This problem asks for the thickness of a film with (110) faces that brings the density of states near the Fermi level of WSi2 (I4/mmm) to 0.678 states/eV per atom, within 0.001 states/eV per atom. Each run is an AM05 calculation in Quantum ESPRESSO. The crystal structures had been relaxed with LDA before these calculations. Runs are possible at 4.5, 6.8, 9 and 11.3 Å, and at no intermediate or other setting.

At 11.3 Å, the first calculation yields 0.452 states/eV per atom.

The first run, at the extreme setting, gave a value that was too low, which leaves only one direction open. The run at 9 Å comes next and yields 0.463 states/eV per atom.

The last step was in the right direction but not large enough, and the next run, at 6.8 Å, gives 0.676 states/eV per atom.

The result moved toward the target without reaching it, so 4.5 Å, further on, is tried next. The result is 0.678 states/eV per atom.

This result is acceptable within the tolerance, which ends the search.